## AgCl (rock salt): matching a target lattice parameter a by adjusting the share of Cl replaced by Br

Our aim is a lattice parameter a of 5.729 Å for AgCl (rock salt), within 0.010 Å. The setting to vary is the share of Cl replaced by Br, and each run is a PBE calculation in the unnamed code. Runs can be done at 0, 25, 50, 75 and 100 %, but not at any setting in between or beyond.

A first calculation at 100 % yields 5.841 Å. The first run used the setting at one end of the range, and its value came out too high. That leaves only settings on one side, so the next run uses 50 %. It gives 5.733 Å. This lies within the tolerance, and we stop here after two runs.